## Searching crystals that contain lithium for a chosen volume per atom

The aim is to find, among 11 crystals that contain lithium, a crystal with a volume per atom of 13.5 Å³, allowing 0.9 Å³. Calculations with PBEsol in VASP are done for one candidate after another.

For every candidate, the mean atomic mass is known in advance and is given in the following table.

```
candidate    structure  mean atomic mass (u)
Li2NF            P-6m2                  11.7
Li2Sn2C3           R3m                  41.0
Cs2LiInBr6      P4/mmm                  86.7
Li2Sc2Te3Se        R3m                  70.7
Li3AgF4          Pm-3m                  25.6
Li2PCN            I4mm                  14.2
LiInCl2         P4/mmm                  48.2
Li2ScSbS4         C2/m                  38.6
Li5ReO6           C2/m                  26.4
Li6IBrCl4         Cmmm                  32.5
LiAlPCl         P6_3mc                  25.1
```

Within crystals that contain lithium, earlier results link a higher mean atomic mass to a larger volume per atom in most cases, which offers a guide for the search.

A first calculation on Li5ReO6 yields 8.6 Å³.

That falls short of the target, which points to a higher mean atomic mass. The next candidate is Li2Sn2C3 (41.0 u), and it yields 13.9 Å³.

Since this result falls within the tolerance, this is the crystal that was sought, found after two runs.